The aim was to find, among 15 films that contain silicon, a crystal whose electron affinity equals 1.414 eV to within 0.100 eV. Each candidate was calculated in turn using PBEsol in SIESTA.

Values of mean nearest-neighbour distance for each candidate, taken from earlier calculations, are listed below.

\begin{tabular}{lrrr}
\hline
candidate & crystal structure & film & mean nearest-neighbour distance (Å) \\
\hline
Si4Br(111) & – & 13 Å, H-capped, Br at the surface & 2.317 \\
Si3N4(0001) & P6\_3/m & 5.9 Å & 1.676 \\
SiSnSO3(010) & – & 9 Å, S at the surface & 1.846 \\
SrCaAl4Si4(11-20) & – & 8 Å, Sr at the surface & 2.591 \\
SrAl2Si2(11-20) & P-3m1 & 4.2 Å & 2.603 \\
Sr2Si(010) & Pnma & 10.3 Å & 3.098 \\
CaMgAl4Si4(11-20) & – & 8 Å, Mg at the surface & 2.573 \\
Ba2Si(111) & antifluorite & 4.6 Å & 3.435 \\
CaAl2Si2(11-20) & – & 8 Å, Ca at the surface & 2.586 \\
SiSnSeO3(010) & – & 9 Å, Se at the surface & 1.897 \\
ZnSiAsP(11-20) & – & 8 Å, As at the surface & 2.321 \\
Zn2Si2BiAsP2(11-20) & – & 8 Å, Bi at the surface & 2.370 \\
Si2SO3(100) & – & 8 Å, S at the surface & 1.829 \\
TiSiO4(100) & Cmmm & 9.4 Å & 1.784 \\
SiO2(100) & rutile & 8.5 Å & 1.743 \\
\hline
\end{tabular}

In previous work on films that contain silicon, crystals with a larger mean nearest-neighbour distance were found for the most part to have a smaller electron affinity. This observation informed the order in which candidates were examined.

TiSiO4(100) was calculated first, with an electron affinity of 6.850 eV.

To lower the value, a candidate with a larger mean nearest-neighbour distance was selected. Sr2Si(010), with 3.098 Å, gave 1.405 eV.

As the value lies within the tolerance, this is the crystal sought, found after two runs.